I search for the biaxial strain in the (0001) plane that gives Hg6TeSe3S2 (P3m1) a volume per atom of 29.276 Å³ (tolerance 0.070 Å³), calculating with r2SCAN in VASP 6.6.1. I can only run the calculations at -2, -1, 0, +1 and +2 %.

The first setting I try is 0 %. Result: 29.444 Å³.

Stretching a crystal usually gives it more volume. With the current value too high, that points me to -1 %, and the run there gives 29.106 Å³.

Search finished with no setting inside the tolerance. -1 % and 0 % sit next to each other and their results enclose 29.276 Å³. The better of the two is 0 %, giving 29.444 Å³. A straight line through both results crosses 29.276 Å³ at about -0.5 %.